Target: a minimum direct gap of 2.562 eV for ZrTi3O8 (Immm), within 0.008 eV, to be reached by adjusting the biaxial strain in the (001) plane. Runs use r2SCAN in VASP. We can run at -1, 0, +1 and +2 %, nothing in between.

At 0 % the result is 2.510 eV. The result lies below the target, so a second run at +2 % is needed to find the direction. It gives 2.399 eV. Drawing a straight line through the last two results puts the target near -0.9 %. Next run at -1 %, the nearest available, gives 2.563 eV. Target reached within the tolerance after three runs, so no further runs are needed.